Screening of crystals of space group Pnma for a target longitudinal speed of sound

Of 14 crystals of space group Pnma, one is sought whose longitudinal speed of sound comes to 8.903 km/s, within 0.200 km/s. Each candidate is calculated in turn with PBEsol in VASP. The following table lists the volume per atom for every candidate, taken from earlier calculations.

| candidate | volume per atom (Å³) |
|---|---|
| AuAsS | 22.3 |
| ZrPtSi | 16.1 |
| Mg2Ge | 19.9 |
| TiCoSi | 12.6 |
| ZrSi | 17.3 |
| BaH2 | 17.8 |
| CsBaBr3 | 39.9 |
| ScPdSi | 16.1 |
| BaBr2 | 32.7 |
| CaF2 | 12.2 |
| LaCu | 23.5 |
| TiPtSi | 14.5 |
| ZnSiO3 | 8.3 |
| TaPtSi | 14.9 |

The search is guided by a trend seen in earlier results for crystals of space group Pnma: where the volume per atom is larger, the longitudinal speed of sound is mostly lower.

1. For the first candidate, LaCu, the longitudinal speed of sound comes out as 3.218 km/s.
2. The value is too low. With a smaller volume per atom of 8.3 Å³, ZnSiO3 is next and gives 9.025 km/s.

This crystal meets the target of 8.903 km/s within the tolerance and is the one that was looked for.